This search looks for the biaxial strain in the (001) plane at which the strain normal to the plane of ZrHf2TiO8 (Pm) comes to 3.6 %, to within 0.4 %. MACE-MPA-0 calculations, run in MACE. We can compute at -3, -1.5, +1.5 and +3 %, and at no setting in between.

The first calculation, at -1.5 %, returns 1.9 %.

Current result: too low. Because a crystal that is stretched in a plane usually gets thinner across it, -3 % is the setting to try next. The run gives 3.8 %.

That meets the target of 3.6 % within tolerance. Search closed after two runs.

Interpolated setting for exactly 3.6 %: about -2.84 %.